### Required strain along [0001] under uniaxial stress for a given transverse strain of Nb2Mo2CN3 (P3m1)

I want to know at what strain along [0001] under uniaxial stress the transverse strain of Nb2Mo2CN3 (P3m1) comes to 0.442 %, within 0.080 %, and I determine this from MACE-MPA-0 calculations run in MACE. For this check, calculations are possible at -2.4, -1.2, +1.2 and +2.4 % only, and I cannot add intermediate settings.

Starting point: +1.2 %, with a result of -0.367 %. Status: the value is too low. From physics, a crystal that is stretched in one direction usually shrinks across it. I therefore ran -2.4 % next, which returned 0.813 %. A linear estimate from the last two points puts the target near -1.3 %. I ran the closest setting, -1.2 %, and got 0.394 %. That meets the target within tolerance. I ended the search after three runs.